Finding the biaxial strain in the (001) plane at which Zr2HfTiO8 (Cmm2) reaches a chosen minimum direct gap

Our question concerns Zr2HfTiO8 (Cmm2): what biaxial strain in the (001) plane brings its minimum direct gap to 3.167 eV, give or take 0.009 eV? To find out, we run r2SCAN calculations in GPAW. The calculations in this exercise can only be run at the following settings: -4.5, -3, -1.5 and 0 %.

We begin with a run at 0 %, which gives 3.052 eV. Run one took an extreme setting and fell short. Settings on one side are all that is left. Trying -3 % gives 3.167 eV. That is close enough to the target of 3.167 eV, and the search stops after two runs.